# Screening crystals of space group P6/mmm that contain boron for a chosen Grüneisen parameter

Our goal is to find, among 14 crystals of space group P6/mmm that contain boron, a crystal with a Grüneisen parameter of 2.124, to within 0.020. The Grüneisen parameter is calculated with PBEsol in VASP 6.6.1, one candidate at a time.

Each candidate's Debye temperature is already known from earlier calculations, and the table collects them:

```
candidate  elastic Debye temperature (K)
ZrB2                              946.13
Y3ZrB8                            829.28
YCo3B2                            630.73
TiB2                             1230.49
Hf3AlB8                           733.29
Mg3ScB8                          1078.49
HfTa3B8                           669.37
LuYCo6B4                          592.44
YB2                               800.35
LuCo3B2                           563.17
Hf3NbB8                           747.16
LaRu3B2                           461.61
Mg3TiB8                          1088.28
HfB2                              727.34
```

We can use a trend from earlier results: among crystals of space group P6/mmm that contain boron, when the Debye temperature goes up, the Grüneisen parameter mostly goes down. So when the Grüneisen parameter should be smaller, we pick a candidate whose Debye temperature is higher.

1. Our first choice is YB2, and we get 1.206.
2. With the value below the target, LaRu3B2 is tried next for its lower Debye temperature of 461.61 K. The result is 2.129.

So this crystal is the one we wanted, and we are done.